**Crystal selection by density among crystals of space group P3m1 that contain tin**

Among 9 crystals of space group P3m1 that contain tin, a crystal with a density of 4.179 g/cm³ (tolerance 0.200 g/cm³) is sought. Each candidate is calculated separately with r2SCAN in VASP. The mean atomic mass of each candidate is already known and is listed below.

```
candidate	mean atomic mass (u)
InSn	116.76
CuAgAu3Sn3	139.81
Si3GeSnC3	38.95
Si5Sn3	62.07
Zn2SnO3	49.58
Si5Ge6Sn	57.91
CuAg2Sn	99.50
SnPb2C	136.28
CdHgSnSe3	111.44
```

Among crystals of space group P3m1 that contain tin, a higher mean atomic mass has mostly gone with a higher density in earlier results. The next candidate is chosen on this basis.

Run 1, InSn: 7.193 g/cm³.

Above target. Selecting a lower mean atomic mass: Si5Sn3, mean atomic mass 62.07 u, result 4.074 g/cm³.

This is the crystal that was looked for. No further candidates are examined.